Among 10 crystals of three elements, I look for one whose mean nearest-neighbour distance is 2.8551 Å within 0.0400 Å. Each candidate gets its own revPBE+D3(BJ) calculation in GPAW. The table below lists the mean atomic mass of each candidate, which is already known.

| candidate | structure | mean atomic mass (u) |
|---|---|---|
| Ga2AsN | P3m1 | 57.09 |
| InB3N4 | P3m1 | 25.41 |
| AlGaH6 | Imma | 12.84 |
| GaInSe2 | R3m | 85.62 |
| Al2GaP3 | P3m1 | 36.10 |
| CsLuS2 | R-3m | 93.00 |
| Ga2PN | P3m1 | 46.11 |
| KLuS2 | R-3m | 69.55 |
| Zn2TeS | P-4m2 | 72.60 |
| RbLuS2 | R-3m | 81.14 |

I choose the next candidate using a trend seen earlier for crystals of three elements: where the mean atomic mass is higher, the mean nearest-neighbour distance is mostly larger as well. My first run is for InB3N4, and the result is 1.6067 Å. That is too low, so I take a crystal with a higher mean atomic mass next: CsLuS2, whose mean atomic mass is 93.00 u. It gives 2.8857 Å. This is the crystal I was looking for, so the search ends here.